Among 13 films that contain silicon, I looked for one with a work function of 3.985 eV to within 0.060 eV. The calculations were done with PBEsol in Quantum ESPRESSO 7.5, one candidate at a time.

The table below lists the mean nearest-neighbour distance for each candidate, taken from earlier calculations.

```json
[
  {"candidate": "NiPtSi2(010)", "crystal structure": "Pmc2_1", "film": "17.4 Å", "mean nearest-neighbour distance (Å)": 2.3158},
  {"candidate": "PtSi(010)", "crystal structure": "Pnma", "film": "9.0 Å", "mean nearest-neighbour distance (Å)": 2.3766},
  {"candidate": "WSi2(001)", "crystal structure": "I4/mmm", "film": "15.7 Å", "mean nearest-neighbour distance (Å)": 2.5678},
  {"candidate": "TiSi(010)", "crystal structure": "–", "film": "8 Å, Ti at the surface", "mean nearest-neighbour distance (Å)": 2.6168},
  {"candidate": "NiPdSi2(010)", "crystal structure": "Pmc2_1", "film": "11.7 Å", "mean nearest-neighbour distance (Å)": 2.3252},
  {"candidate": "V2SiS2N2(11-20)", "crystal structure": "P-6m2", "film": "7.5 Å", "mean nearest-neighbour distance (Å)": 1.9609},
  {"candidate": "NiSi(010)", "crystal structure": "Pmmn", "film": "8.1 Å", "mean nearest-neighbour distance (Å)": 2.2983},
  {"candidate": "Ti2SiGe(100)", "crystal structure": "–", "film": "7 Å, Ti at the surface", "mean nearest-neighbour distance (Å)": 2.4767},
  {"candidate": "HfTaSi(010)", "crystal structure": "Ima2", "film": "6.3 Å", "mean nearest-neighbour distance (Å)": 2.5897},
  {"candidate": "NiRuSi2(100)", "crystal structure": "P2_1", "film": "9.1 Å", "mean nearest-neighbour distance (Å)": 2.3331},
  {"candidate": "Ta2MoSi6(001)", "crystal structure": "C222", "film": "6.5 Å", "mean nearest-neighbour distance (Å)": 2.5553},
  {"candidate": "HfTiSi2(010)", "crystal structure": "Pmc2_1", "film": "10.2 Å", "mean nearest-neighbour distance (Å)": 2.4950},
  {"candidate": "HfTa2Si6(001)", "crystal structure": "C222", "film": "13.3 Å", "mean nearest-neighbour distance (Å)": 2.5754}
]
```

The choice was guided by earlier results for films that contain silicon, where those with a larger mean nearest-neighbour distance mostly had a smaller work function. The first calculation, for NiRuSi2(100), gave 4.559 eV. The result lies above the target. The next candidate was HfTiSi2(010), with a larger mean nearest-neighbour distance of 2.4950 Å, and it gave 4.005 eV. Since that is close enough to 3.985 eV, this crystal is the one the search was meant to find, and the search ends after two runs.